For NbMo3S8 (Pmm2), the share of S replaced by P is varied until the lattice parameter a reaches 3.199 Å within 0.001 Å. All runs use PBE+D3(BJ) in the unnamed code. The set of permitted settings is limited to 0, 3.12, 6.25 and 12.5 %.

At 3.12 %, the first run yields 3.196 Å.

With one result too low and no direction known, the next run goes to 6.25 %. It gives 3.199 Å. The target of 3.199 Å is met within the tolerance after two runs.